Which of 10 crystals that contain zinc had a minimum direct gap of 2.779 eV, within 0.200 eV? We calculated one candidate after another with HSE06 in VASP 6.6.1. All structures had first been relaxed with r2SCAN. For guidance, the mean atomic mass was already available for every candidate, as listed.

| candidate | mean atomic mass (u) |
|---|---|
| MgZnSi2O6 (C2/c) | 24.18 |
| MgZn2O3 (Cmc2_1) | 33.84 |
| Mg5ZnO6 (Cmmm) | 23.57 |
| Mg2ZnCdSe4 (P3m1) | 67.79 |
| LaScZnO4 (I4mm) | 44.75 |
| Mg3Zn3Te5S (P3m1) | 78.26 |
| CdZnS2 (P-4m2) | 60.48 |
| MgZn2Se3 (P-3m1) | 65.33 |
| Zn2BeTeSe2 (P3m1) | 70.89 |
| Zn2HgS3 (R3m) | 71.25 |

Earlier results for crystals that contain zinc showed that those with a higher mean atomic mass mostly had a smaller minimum direct gap, and this guided the choice.

1. For the first candidate, Mg2ZnCdSe4, the minimum direct gap came out as 2.354 eV.
2. This was too low, so the next candidate had a lower mean atomic mass: CdZnS2, at 60.48 u. It gave 2.562 eV.
3. To bring the value up, we picked LaScZnO4, with a lower mean atomic mass of 44.75 u, and obtained 3.325 eV.

The results from three runs and the search rule narrowed the mean atomic mass of the wanted crystal to between 44.75 u and 60.48 u. No untried candidate fell inside those bounds, so the search ended without a find. The closest value obtained was 2.562 eV, for CdZnS2.